Crystals that contain iron with a desired formation energy

PBE calculations in VASP, one candidate at a time, are used to find which of 8 crystals that contain iron reaches a formation energy of -1.278 eV/atom within 0.050 eV/atom.

Each candidate's mean atomic mass is available beforehand:

```
candidate    structure  mean atomic mass (u)
NdFe2Co2Ge2       Pnnm                 74.15
FeB               Pnma                 33.33
Fe5Ni3Pt2         R-3m                 84.55
Fe3Mo3Ge2         Pmmm                 75.08
MnFeSb2O6           Cm                 45.03
FeCoNi2         P4/mmm                 58.04
SrFeSO            Pmmm                 47.88
AlFeAs2O6          R3m                 32.87
```

Guided by earlier results, in which crystals that contain iron with a higher mean atomic mass mostly show a higher formation energy, the search proceeds accordingly.

First, AlFeAs2O6 is calculated: -1.573 eV/atom.

The result falls short of the target. Next is SrFeSO, with a higher mean atomic mass of 47.88 u, which yields -1.297 eV/atom.

This is the crystal sought, found after two runs.